# Finding a crystal of the desired band gap among crystals of space group R3m that contain iodine

The search covered 12 crystals of space group R3m that contain iodine, and the aim was a band gap of 1.2 eV, within 0.1 eV. The band gap was obtained for each candidate in turn with rev-vdW-DF2 in VASP.

Previous calculations supplied the formation energy of all candidates, which are set out in the following table.

| candidate | formation energy (eV/atom) |
|---|---|
| GaAuIN | 0.13 |
| CoIBr | -0.37 |
| YbGePI | -0.99 |
| CrCuIN | 0.06 |
| SrPbPI | -1.09 |
| SrPbSbI | -1.03 |
| SrPbAsI | -1.11 |
| GeSnI2Br2 | -0.81 |
| SnPbI2Br2 | -0.98 |
| NiIBr | -0.50 |
| ScAuIN | -0.63 |
| NiICl | -0.53 |

Among crystals of space group R3m that contain iodine, a higher formation energy had mostly gone with a smaller band gap in earlier results. The choice of candidates followed this trend.

1. The search began with YbGePI, which gave 0.9 eV.
2. Since the result was too low, the search moved to SrPbAsI, a crystal with a lower formation energy of -1.11 eV/atom. Its value was 1.4 eV.
3. This was too high, so a crystal with a higher formation energy was taken next: SrPbSbI, whose formation energy was -1.03 eV/atom. It gave 1.2 eV.

With this, the crystal in question had been found, and the search concluded.